## Density of NaBr (rock salt) as a function of pressure

For NaBr (rock salt), the pressure is varied until the density is within 0.030 g/cm³ of 3.482 g/cm³. All runs use r2SCAN in VASP. The permitted settings are 0, 1.5, 3 and 4.5 GPa. No other values can be requested.

Starting value: 3.274 g/cm³ at 0 GPa. 3 GPa is chosen next. The value so far is too low, and pressure raises the density. The run with 3 GPa gives 3.635 g/cm³. From the last two points, a straight line predicts the target at about 1.7 GPa. Running at 1.5 GPa, the nearest available value, gives 3.472 g/cm³. That lies within the tolerance, so no further runs are made.

Each run is given below, in the sequence in which it was carried out.

| pressure (GPa) | density (g/cm³) |
|---|---|
| 0 | 3.274 |
| 3 | 3.635 |
| 1.5 | 3.472 |